A search among crystals that contain chlorine for a crystal with a given maximum zone-centre phonon frequency without LO shift

Among 9 crystals that contain chlorine, we seek one whose maximum zone-centre phonon frequency without LO shift equals 357 cm⁻¹ within 7 cm⁻¹, evaluating the candidates one after another with SevenNet-l3i5 in SevenNet.

For each candidate, the volume per atom has already been calculated, and these values are collected in the following table.

```
candidate	volume per atom (Å³)
Mg2SnPCl3 (P4/mmm)	22.8
MgZnCl4 (Cmmm)	22.3
Tl6Br5Cl (C2/m)	32.8
CsKSn2Cl6 (P4/mmm)	35.1
CuBiCl4 (Cmmm)	27.6
Li2AuCl3 (P-3m1)	18.9
CuCl (wurtzite)	19.7
K5Br4Cl (I4/mmm)	36.8
Bi2TeCl2O (P-4m2)	24.9
```

Among crystals that contain chlorine, a larger volume per atom has mostly gone with a lower maximum zone-centre phonon frequency without LO shift in earlier results, which helped direct the search.

The search starts with MgZnCl4, for which the maximum zone-centre phonon frequency without LO shift is 315 cm⁻¹. This is too low, so a crystal with a smaller volume per atom comes next: Li2AuCl3, whose volume per atom is 18.9 Å³. It gives 355 cm⁻¹. This crystal therefore meets the target of 357 cm⁻¹, which completes the search after two runs.